# Finding a crystal with a chosen formation energy among crystals of space group Pm

Which of 9 crystals of space group Pm has a formation energy of -0.3328 eV/atom, within 0.0500 eV/atom? To find out, I calculated the formation energy for one candidate at a time. I used PBEsol in Quantum ESPRESSO 7.5. For each candidate, the mean nearest-neighbour distance is already known from earlier work. The table shows these values.

| candidate | mean nearest-neighbour distance (Å) |
|---|---|
| Hg4TeSe2S | 2.62 |
| GaIn3SbP3 | 2.50 |
| CsLiH2O2 | 1.46 |
| ZrHfSiGe | 2.60 |
| ZnBe3O4 | 1.68 |
| Al2Cd3HgPd2 | 2.65 |
| ScAlGaInN4 | 1.96 |
| NiPd2PtSiGe3 | 2.41 |
| Hf2Ni2Si3Ge | 2.43 |

Earlier results for crystals of space group Pm show a trend. Those with a larger mean nearest-neighbour distance mostly have a higher formation energy. We use this to guide the choice. The search begins with Hg4TeSe2S. Its formation energy is -0.1480 eV/atom. Since the value is too high, the search moves to a smaller mean nearest-neighbour distance. The next candidate is Hf2Ni2Si3Ge, with 2.43 Å. It gives -0.4363 eV/atom. Following a linear estimate, the target should lie at a mean nearest-neighbour distance of about 2.50 Å. No remaining crystal is closer to this than GaIn3SbP3, at 2.50 Å. Its result is -0.1489 eV/atom. After three runs, no matching crystal was found. The search rule and the earlier results set the expected mean nearest-neighbour distance between 2.43 Å and 2.50 Å. However, no untried candidate has a mean nearest-neighbour distance in this interval. The nearest result belongs to Hf2Ni2Si3Ge, with a value of -0.4363 eV/atom.